Goal: find the biaxial strain in the (001) plane at which SiGeN2O (Cm) has a band gap of 5.277 eV within 0.020 eV, using HSE06@PBE calculations in GPAW 26.7.0. All crystal structures had been relaxed with PBEsol before these calculations. Sampling is restricted to -1, 0, +1 and +2 %, with nothing in between.

A first calculation at 0 % returns 5.146 eV. One point cannot show which way raises the value, so a second run is made at −1 %: 5.284 eV. The target of 5.277 eV is met within the tolerance, and the search is complete after two runs. By interpolation, the setting for exactly 5.277 eV is roughly −0.95 %.